### Finding the biaxial strain in the (0001) plane that gives SiC (R3m) its wanted density

For SiC (R3m), we search for the biaxial strain in the (0001) plane that brings the density to 3.296 g/cm³, within 0.010 g/cm³. Each run uses PET-OMAD-S in UPET. The available runs use -2, -1, 0, +1 and +2 %, and nothing lies in between.

Starting at 0 %, we find 3.217 g/cm³. At this point the value is too low. The next run uses -1 %, because stretching a crystal usually lowers its density, and it gives 3.275 g/cm³. We continue in the same direction to -2 %, since the last step did not go far enough. The result is 3.333 g/cm³. Between -2 % and -1 %, which sit next to each other among the settings, the result crosses 3.296 g/cm³. Neither value lies within the tolerance, so the search ends without a match. -1 % gives the nearest result, 3.275 g/cm³. Interpolating linearly, the target falls at about -1.4 %.